Screening crystals of three elements by formation energy

Among 15 crystals of three elements, one with a formation energy of −2.368 eV/atom, within 0.100 eV/atom, was sought. Candidates were calculated one after another with SevenNet-0 in SevenNet.

For all candidates, the mean atomic mass was known beforehand:

<table>
<tr><th>candidate</th><th>structure</th><th>mean atomic mass (u)</th></tr>
<tr><td>Si2Sn2Pb</td><td>R3m</td><td>100.2</td></tr>
<tr><td>Ba4CaO5</td><td>I4/mmm</td><td>66.9</td></tr>
<tr><td>BaLiF3</td><td>cubic perovskite</td><td>40.3</td></tr>
<tr><td>TaAlO4</td><td>C2/c</td><td>45.3</td></tr>
<tr><td>PtRhRu2</td><td>P3m1</td><td>125.0</td></tr>
<tr><td>Ta2W3C5</td><td>P-6m2</td><td>97.3</td></tr>
<tr><td>Ge3Se5O</td><td>P1</td><td>69.9</td></tr>
<tr><td>HfTiO4</td><td>P4/mmm</td><td>48.4</td></tr>
<tr><td>HgRhPb4</td><td>I422</td><td>188.7</td></tr>
<tr><td>YSc2N3</td><td>C2/m</td><td>36.8</td></tr>
<tr><td>Si3CO8</td><td>C2</td><td>18.7</td></tr>
<tr><td>Cd3SnO</td><td>Pm-3m</td><td>94.4</td></tr>
<tr><td>Al6AsP5</td><td>P3m1</td><td>32.6</td></tr>
<tr><td>Ti3SiSe8</td><td>C2/m</td><td>67.0</td></tr>
<tr><td>Ti2CO6</td><td>C222</td><td>22.6</td></tr>
</table>

The choice of candidates followed a trend seen in earlier results for crystals of three elements: where the mean atomic mass was higher, the formation energy was mostly higher as well.

The first candidate was Cd3SnO, with a calculated formation energy of −0.199 eV/atom.

Since the value exceeded the target, Ti2CO6 was chosen for its lower mean atomic mass of 22.6 u. Its result was −2.383 eV/atom.

It matched −2.368 eV/atom within the tolerance, which identified it as the crystal looked for. The search took two runs.